### A crystal with a given density among crystals that contain mercury

Among 11 crystals that contain mercury, we look for one with a density of 4.813 g/cm³, to within 0.100 g/cm³. Candidates are calculated one after another with LDA in CP2K. The mean atomic mass of each candidate is already known and is listed below.

```
candidate      structure  mean atomic mass (u)
HgSnTeSe              Pm                   131
HgS          zinc blende                   116
Cd4HgSe5            P3m1                   105
HgSe3N              C2/m                    90
HgSnSb2Te5          P3m1                   133
Cd2Hg2Te3Se           Pm                   136
HgTe2C               R3m                   117
Rb2HgF4           I4/mmm                    64
ZnHg3Te2Se2           Pm                   135
Zn3CdHgS5            R3m                    67
Mg3HgF8             Pmmm                    35
```

Earlier results hold a useful trend for crystals that contain mercury. Their densities mostly rise with their mean atomic masses, so a higher mean atomic mass points to a higher density, and this guides the choice.

The first candidate is Zn3CdHgS5, with a density of 5.320 g/cm³.

The value exceeds the target. A crystal with a lower mean atomic mass is next, Rb2HgF4 with 64 u, and it gives 5.462 g/cm³.

The rule of thumb fails for Rb2HgF4, whose result moved away from the target. The mean atomic mass is therefore not the only thing that counts. With the result above the target, Mg3HgF8 is calculated next, as its mean atomic mass of 35 u is lower. This yields 4.796 g/cm³.

Its value matches the target of 4.813 g/cm³ within the tolerance, so this is the crystal we were looking for.